**Search for the biaxial strain in the (001) plane that gives Si2GeN4 (Imma) a target volume per atom**

The search concerns Si2GeN4 (Imma): which biaxial strain in the (001) plane gives a volume per atom of 9.23 Å³, within 0.02 Å³? It is carried out with GFN1-xTB in tblite 0.8.0. Calculations are possible at -2.4, -1.6, -0.8 and 0 % and at no other setting.

First, 0 % is tried, giving 9.42 Å³. The value so far is too high. Since stretching a crystal usually gives it more volume, -1.6 % was run next. It gave 9.22 Å³. With this, the target of 9.23 Å³ is matched within the tolerance. The search ends here. By interpolation, the exact target of 9.23 Å³ corresponds to about -1.520 %.